The question considered here is at which thickness of a film with (10-10) faces the surface energy of Ba4CdHgSn2 (R-3m) reaches 0.695 J/m², to within 0.004 J/m². It is answered by calculations with r2SCAN+rVV10 in the unnamed plane-wave code. Calculations can be performed only at the following settings: 3.5, 5.2, 6.9 and 8.7 Å.

Starting at 3.5 Å, one obtains 0.610 J/m². A value that is too low at the extreme setting used first confines the search to one side. Accordingly, the next run is made at 5.2 Å and gives 0.651 J/m². Although the change moved toward the target, it fell short, so the search proceeds further, to 8.7 Å. The result there is 0.694 J/m². The deviation from the target is within the tolerance, and the search ends here.